# Searching crystals of space group Pmmm for a given Young's modulus

Which of 15 crystals of space group Pmmm has a Young's modulus of 250.7 GPa, within 6.0 GPa? This is answered by calculating the Young's modulus of one candidate at a time, with MACE-MPA-0 in MACE.

The table below lists the volume per atom of each candidate, taken from earlier calculations.

```json
[
  {"candidate": "Co2PtRuSi8", "volume per atom (Å³)": 14.248},
  {"candidate": "GeSnO4", "volume per atom (Å³)": 11.237},
  {"candidate": "TaNbRu2", "volume per atom (Å³)": 16.028},
  {"candidate": "AuPd3Pt", "volume per atom (Å³)": 15.971},
  {"candidate": "FeCoPdPt", "volume per atom (Å³)": 13.803},
  {"candidate": "ZrHf3N4", "volume per atom (Å³)": 11.801},
  {"candidate": "Fe2PdPt", "volume per atom (Å³)": 14.073},
  {"candidate": "ZrTiSi2", "volume per atom (Å³)": 16.550},
  {"candidate": "Hf2GaPt", "volume per atom (Å³)": 18.204},
  {"candidate": "TiVSi2", "volume per atom (Å³)": 13.602},
  {"candidate": "ScNbGa2", "volume per atom (Å³)": 17.321},
  {"candidate": "Zr2Al12WMo", "volume per atom (Å³)": 15.842},
  {"candidate": "Sc2ZrAs2SeS", "volume per atom (Å³)": 22.038},
  {"candidate": "CoNiPdPt", "volume per atom (Å³)": 13.443},
  {"candidate": "HfTiNb2O8", "volume per atom (Å³)": 12.073}
]
```

Within crystals of space group Pmmm, previous results show an opposite trend between the two properties: as the volume per atom increases, the Young's modulus mostly decreases. The next candidate is chosen with this in mind. Sc2ZrAs2SeS is calculated first, with a result of 117.1 GPa. To bring the result up, the search picks a crystal with a smaller volume per atom: ZrTiSi2 (16.550 Å³). It gives 108.7 GPa. With ZrTiSi2, the result went the wrong way. This shows that the volume per atom is not the only factor, and the search continues from here. To bring the result up, the search picks a crystal with a smaller volume per atom: GeSnO4 (11.237 Å³). It gives 250.9 GPa. It matches the target of 250.7 GPa, so the search ends here.